The mean nearest-neighbour distance of TiWO5 (Pm) is to be brought to 1.8373 Å, within 0.0020 Å, by adjusting the biaxial strain in the (001) plane. All runs use r2SCAN in VASP 6.6.1. The admissible settings are limited to -2, -1, 0, +1 and +2 %.

A first calculation is made at 0 %, with the result 1.8572 Å.

At this stage the result is too high. It is known that stretching a crystal usually moves its atoms apart. The search therefore moves to −1 %, where the value is 1.8469 Å.

A straight line through the last two runs reaches the target at about −1.9 %. The nearest available setting, −2 %, gives 1.8376 Å.

The value is sufficiently close to the target of 1.8373 Å, and the search is complete after three runs.